Among 14 films that contain tin, we look for a surface energy of 0.689 J/m² within 0.040 J/m². Candidates are run one after another, with PET-OMat-S in UPET.

Earlier calculations provide the following values of mean nearest-neighbour distance for the candidates.

| candidate | crystal structure | film | mean nearest-neighbour distance (Å) |
|---|---|---|---|
| SnPbTeS(11-20) | R3m | 8.8 Å | 2.771 |
| Mn3Sn(0001) | P6_3/mmc | 6.5 Å | 2.635 |
| Cu3AuSn4(010) | C2/m | 6.4 Å | 2.626 |
| Ni3Sn4(001) | C2/m | 15.0 Å | 2.581 |
| Ni3Sn2Bi2(001) | C2/m | 10.5 Å | 2.588 |
| Ge2SnTe2S(010) | Cm | 4.2 Å | 2.673 |
| SnGeSiC(11-20) | P3m1 | 5.6 Å | 2.056 |
| SnC(001) | rock salt | 7.1 Å | 2.323 |
| MnNi2Sn(110) | Heusler | 8.6 Å | 2.537 |
| Li2SnPb(110) | Heusler | 9.9 Å | 3.046 |
| Ag3Sn(100) | Pmmn | 7.3 Å | 2.963 |
| SnPbSeS(11-20) | R3m | 8.5 Å | 2.721 |
| GeSnN2(010) | Ima2 | 11.7 Å | 1.942 |
| GeSn4Te5(100) | I4 | 4.9 Å | 2.861 |

We use a trend from earlier results for films that contain tin: where the mean nearest-neighbour distance is larger, the surface energy is mostly lower.

For SnPbTeS(11-20), the first candidate, the surface energy is 0.168 J/m².

Below target. SnC(001) has a smaller mean nearest-neighbour distance, 2.323 Å, and gives 0.669 J/m².

This crystal fits, and the search is done after two runs.